## How to find the thickness of a film with (110) faces that gives ZrN (rock salt) a wanted work function

Our question is simple to state: what thickness of a film with (110) faces brings the work function of ZrN (rock salt) to 2.82 eV, to within 0.02 eV? Calculations with PBE in CP2K will tell us. Runs are available at 4.9, 6.5, 8.1 and 9.8 Å and at no other settings.

To begin, we try 6.5 Å. The result is 2.89 eV. We are above the target, so we need a second point to see the trend. At 4.9 Å we get 3.07 eV. The last step went the wrong way, so we go to the other side, to 8.1 Å. This gives 2.83 eV. That result is close enough to 2.82 eV, and we can stop.